Using LDA in CP2K, we compute the Debye temperature of 10 crystals of three elements one by one until a candidate reaches 483.57 K within 20.00 K. Earlier calculations give the following values of volume per atom for the candidates.

| candidate | structure | volume per atom (Å³) |
|---|---|---|
| TiNiGe | half-Heusler | 14.1 |
| Al3CoCu | P3m1 | 13.4 |
| YAlO3 | Imma | 9.7 |
| GaAgSe2 | I-42d | 23.8 |
| Y2InN3 | P-3m1 | 13.4 |
| Ge3SnTe4 | C2/m | 26.7 |
| In3AsP2 | P3m1 | 25.8 |
| GaIn2Sb3 | P3m1 | 31.8 |
| CaMgSi | half-Heusler | 24.5 |
| Si6GeSn | Cm | 21.2 |

The choice of candidates follows a trend seen in earlier results for crystals of three elements. In these, a larger volume per atom usually comes with a lower Debye temperature. The first candidate is YAlO3, whose Debye temperature comes out at 690.66 K. A larger volume per atom should lower the result, so we calculate Si6GeSn, with 21.2 Å³, and find 483.13 K. The value matches the target of 483.57 K within the tolerance, so this crystal ends the search after two runs.